The task is to find the pressure that brings the density of ZrPbN2 (P3m1) to 7.175 g/cm³ within 0.040 g/cm³. To this end, calculations were performed with PBE+D3(BJ) in VASP 6.6.1. It should be noted that results can be obtained only at 0, 1.5, 3, 4.5 and 6 GPa.

The initial run was made at 0 GPa and produced 6.941 g/cm³. It is established that pressure raises the density. Given that the value so far is too low, the next setting to examine is 1.5 GPa, and its result is 7.184 g/cm³. This value agrees with the target of 7.175 g/cm³ within the tolerance, and the search ends here. If the runs are interpolated, 7.175 g/cm³ exactly is expected at approximately 1.44 GPa.